In this section I try to find which of 8 crystals that contain gold has a density of 11.876 g/cm³ to within 0.090 g/cm³, calculating the density of one candidate after another with r2SCAN in the unnamed code. The following table gives the mean atomic mass of each candidate, which was known before the search.

| candidate | mean atomic mass (u) |
|---|---|
| AuBr (rock salt) | 138 |
| Ag2AuPdSn2 (P4/nmm) | 126 |
| NiAuSn4 (P4/mmm) | 122 |
| In2NiAu (C2/m) | 121 |
| AuSn (P2_1/m) | 158 |
| HfAu3 (R-3m) | 192 |
| In3Ni2Au (Cmmm) | 110 |
| InAu3O2 (Cmme) | 123 |

Previous results for crystals that contain gold reveal a tendency for a higher mean atomic mass to accompany a higher density, and the candidates were chosen with this in mind.

The search begins with Ag2AuPdSn2, for which the calculation gives 10.771 g/cm³.

Since the result is too low, I chose a crystal with a higher mean atomic mass next, namely AuBr (138 u), and it gives 9.674 g/cm³.

Against the rule of thumb, AuBr moved the result further from the target, which shows that the mean atomic mass alone does not decide the outcome, and the search goes on. Because the last result is too low, AuSn was taken next, as its mean atomic mass of 158 u is higher, and the calculation gives 11.824 g/cm³.

This is close enough to the target of 11.876 g/cm³, so this crystal is the one that was sought, found after three runs.